Question: which of 9 crystals of space group Pm that contain sulfur has a shear modulus of 13.03 GPa, within 2.00 GPa? The shear modulus is calculated with PET-OMat-S in UPET 0.3.1, one candidate at a time.

The volume per atom of each candidate, known from earlier calculations, is listed below.

| candidate | volume per atom (Å³) |
|---|---|
| Zn2Cd2Te2SeS | 28.709 |
| Hg2Pb2Se3S | 30.241 |
| Zn4TeSe2S | 24.173 |
| Mn3ZnSe3S | 24.500 |
| Nb2InCoS2 | 16.717 |
| Co2Sb2PS | 16.981 |
| Zn2Hg2TeSeS2 | 26.689 |
| Nb2AlCoS2 | 15.461 |
| Nb2GaCoS2 | 15.612 |

The selection uses a trend seen in earlier results for crystals of space group Pm that contain sulfur: a larger volume per atom mostly comes with a lower shear modulus.

First, Nb2InCoS2 is calculated, giving 55.46 GPa. Since the result exceeds the target, the search turns to Zn2Hg2TeSeS2, whose volume per atom is larger, at 26.689 Å³. Its result is 19.01 GPa. Linear estimate from the last two points: target at a volume per atom of about 28.325 Å³. Closest remaining candidate: Zn2Cd2Te2SeS, at 28.709 Å³. Result: 18.58 GPa. Too high. Moving to a larger volume per atom, Hg2Pb2Se3S (30.241 Å³) is calculated next and gives 12.28 GPa. Hg2Pb2Se3S meets the target with 12.28 GPa, after four runs.